The question addressed was at which share of Sn replaced by Ca the Debye temperature of SnSe (rock salt) attains 273 K, within 4 K. It was answered by r2SCAN calculations performed with VASP 6.6.1. The accessible settings are restricted to 0, 25, 50, 75 and 100 %, and no runs are possible at any other value.

The search was started at 0 %. The result was 253 K. A value below the target was obtained in the first run, which used a setting at one end of the range. The search is therefore continued on the one remaining side, with 25 %. The result is 259 K. A straight line through the last two runs reaches the target at about 83 %. The nearest available setting, 75 %, was used next and gave 304 K. The last two results, joined by a straight line, place the target at about 41 %. At 50 %, the nearest setting available, 275 K was obtained. This lies within the tolerance, and the search is ended.